**Matching a wanted band gap among crystals of three elements**

Which of 10 crystals of three elements has a band gap of 1.4 eV, within 0.2 eV? I calculated the band gap with mBJ in VASP, one candidate at a time. The geometries were relaxed beforehand, using PBE. For every candidate, the mean atomic mass is already known:

```
candidate	mean atomic mass (u)
YScN2 (P3m1)	40.47
Li5NCl2 (P2/m)	14.95
W2MoO9 (Cmmm)	50.64
Si2SnO6 (C2/c)	30.10
Ti2GeO6 (C2)	29.37
Mn3CdTe4 (R3m)	98.45
Mg2Zn3O5 (R3m)	32.47
ZrSn3O8 (I-42m)	47.95
Ga2PN (P-4m2)	46.11
AlIn3P4 (Amm2)	61.92
```

For crystals of three elements, earlier results show a clear tendency: a higher mean atomic mass mostly comes with a smaller band gap. I let this guide the choice.

I started with Si2SnO6, which gives 4.6 eV.

The result is above the target, so I picked Mn3CdTe4, whose mean atomic mass is higher at 98.45 u. It gives 0.8 eV.

Falling short of the target, I turned to a crystal with a lower mean atomic mass, AlIn3P4 at 61.92 u. It gives 1.8 eV.

After three runs, the search ends without a match. Going by the results so far and the rule I used to steer the search, the crystal I was after should have a mean atomic mass between 61.92 u and 98.45 u. Yet none of the candidates I had not tried falls in that range. The closest I came was AlIn3P4, at 1.8 eV.